We want to find, among 14 films with (100) faces, one with an ionisation energy of 7.357 eV give or take 0.200 eV. Each candidate is calculated in turn using VASP with PBE.

Earlier calculations give the mean nearest-neighbour distance of all candidates, collected in the following table.

```
candidate	crystal structure	film	mean nearest-neighbour distance (Å)
MgAgSb(100)	P4/nmm	4.5 Å	2.8532
In4SeS5(100)	C2	4.9 Å	2.5941
AlGa2SbP2(100)	I-4m2	8.1 Å	2.4151
Al3SbAs2(100)	I-4m2	4.2 Å	2.4613
ZnSiN2(100)	Pna2_1	5.3 Å	1.7291
VAlO4(100)	I-4m2	7.4 Å	1.7551
Ti2SO3(100)	–	9 Å, S at the surface	1.9706
AlGa2P3(100)	Cmc2_1	17.5 Å	2.3615
Na2PdAs2(100)	Cmcm	12.0 Å	2.6842
CaHfTeO2(100)	I4mm	3.8 Å	2.2160
Sr2MgWO6(100)	I4/m	5.6 Å	1.9664
ZrO2(100)	Pca2_1	13.3 Å	2.0302
NbGaO4(100)	Cmmm	6.5 Å	1.8557
GeSnO4(100)	P-42_1m	9.3 Å	1.9152
```

In earlier results for films with (100) faces, the ionisation energy was mostly lower where the mean nearest-neighbour distance was larger. We use that to pick the next candidate.

Our first calculation is for VAlO4(100), with a result of 8.018 eV.

Too high, so we pick a candidate with a larger mean nearest-neighbour distance. GeSnO4(100) has 1.9152 Å and gives 7.903 eV.

Going by a straight line through the last two points, the target should sit at a mean nearest-neighbour distance of about 2.6753 Å. The best match still available is Na2PdAs2(100), with 2.6842 Å. Its result is 3.116 eV.

From the last two results, a linear estimate gives a mean nearest-neighbour distance of about 2.0029 Å. ZrO2(100), at 2.0302 Å, is the closest remaining candidate, and the calculation gives 7.196 eV.

This crystal meets the target within the tolerance. The search took four runs in total.